The search concerns which of 12 films that contain gallium has an ionisation energy of 5.37 eV to within 0.07 eV. Candidates are evaluated one by one using PBEsol in the unnamed plane-wave code. Values of the band gap from earlier calculations are given below for all candidates.

| candidate | crystal structure | film | band gap (eV) |
|---|---|---|---|
| GaAlP2(110) | I-42d | 3.9 Å | 1.97 |
| Al2GaInSbAs3(010) | Cm | 8.3 Å | 0.94 |
| AlGa2In3P6(100) | C2 | 18.0 Å | 1.17 |
| AlGa2In3As3P3(010) | Cm | 6.1 Å | 0.42 |
| GaAs(11-20) | wurtzite | 6.0 Å | 0.81 |
| AlGa3In2N6(10-10) | P31m | 9.9 Å | 1.22 |
| GaInO3(100) | – | 13 Å, In at the surface | 1.81 |
| GaSbP2(010) | Ima2 | 9.6 Å | 0.53 |
| GaSb(11-20) | wurtzite | 4.3 Å | 1.25 |
| Ga2InAs3(100) | Imm2 | 4.1 Å | 1.52 |
| NbGaO4(010) | Cmmm | 6.7 Å | 2.91 |
| ZnGa2S4(101) | I-42m | 4.6 Å | 2.11 |

In previous results for films that contain gallium, the band gap and the ionisation energy tend to rise together, so a larger band gap is taken to indicate a higher ionisation energy when candidates are selected. The first candidate, GaInO3(100), yields an ionisation energy of 6.74 eV. As the result is too high, GaSbP2(010) is calculated next, its band gap of 0.53 eV being smaller. It yields 4.56 eV. A straight line through the last two results places the target at a band gap of about 1.01 eV. Of the remaining candidates, Al2GaInSbAs3(010) (0.94 eV) lies closest and gives 5.05 eV. The target is estimated at a band gap of about 1.21 eV by a straight line through the last two points, and AlGa3In2N6(10-10), with 1.22 eV, is the closest remaining choice. It gives 5.46 eV. Linear estimation based on the last two results indicates a band gap of roughly 1.16 eV. The candidate nearest to this, AlGa2In3P6(100) at 1.17 eV, results in 5.34 eV. With this value, the target of 5.37 eV is reached, and this crystal was taken as the answer after five runs.